**Finding the strain along [100] under uniaxial stress that gives SrZn2N2 (P2/m) a chosen uniaxial stress**

Here we search for the strain along [100] under uniaxial stress that brings the uniaxial stress of SrZn2N2 (P2/m) to -1.5 GPa, to within 0.2 GPa. Each trial is a calculation with r2SCAN in VASP 6.6.1. Only -1.6, -0.8, +0.8 and +1.6 % are available as settings for the runs, and any answer must be chosen from among them.

At +1.6 %, the starting point of the search, the result is 1.5 GPa. Because the current value is too high, we need to push it the other way. Here a basic physical fact helps: more stretching needs more tensile stress. Following it, we choose +0.8 % and obtain 0.7 GPa.

From a linear estimate based on the latest two runs, the target should be reached at about -1.40 %. We choose -1.6 % as the nearest setting and obtain -1.6 GPa. That result is close enough to the target, -1.5 GPa, and the search ends after three runs.